Finding the strain along [110] under uniaxial stress that gives TiAl3 (I4/mmm) a chosen density

Suppose we want the density of TiAl3 (I4/mmm) to be 3.397 g/cm³, within 0.005 g/cm³. At which strain along [110] under uniaxial stress does this happen? We find out through calculations with PBEsol, run in VASP. Only -2, -1, 0, +1 and +2 % are available as settings for the runs, and any answer must be chosen from among them.

We begin with a first run at 0 %, which gives 3.434 g/cm³. With a value that is too high, we can use what physics tells us to pick the next setting. In this case stretching a crystal usually lowers its density, which points toward +1 %, and that setting gives 3.407 g/cm³. The last step went in the right direction but not far enough, so we continue further to +2 %. This gives 3.381 g/cm³. The target 3.397 g/cm³ lies between the results for +1 % and +2 %, which are neighbouring settings, yet neither result falls within the tolerance. The closer of the two is +1 %, with 3.407 g/cm³. A straight line between the two results would reach the target at about +1.4 %.